The goal is the pressure that brings the density of TiFe (CsCl type) to 6.68 g/cm³, within 0.01 g/cm³. We calculate with PBE in GPAW. Runs exist only at the following settings: 0, 2, 4 and 8 GPa.

We start at 0 GPa and obtain 6.66 g/cm³. So far the result is too low. Because pressure raises the density, the next run uses 4 GPa and obtains 6.79 g/cm³. Since the results at 0 GPa and 4 GPa bracket the target, we run at 2 GPa, which lies in between, and obtain 6.72 g/cm³. Between 0 GPa and 2 GPa the result passes the target of 6.68 g/cm³, but both values stay outside the tolerance and no further setting is available. The best result is 6.66 g/cm³, at 0 GPa. A straight line through the two results reaches the target at about 0.7 GPa.

This table collects the runs described so far and keeps their order of execution.

| pressure (GPa) | density (g/cm³) |
|---|---|
| 0 | 6.66 |
| 4 | 6.79 |
| 2 | 6.72 |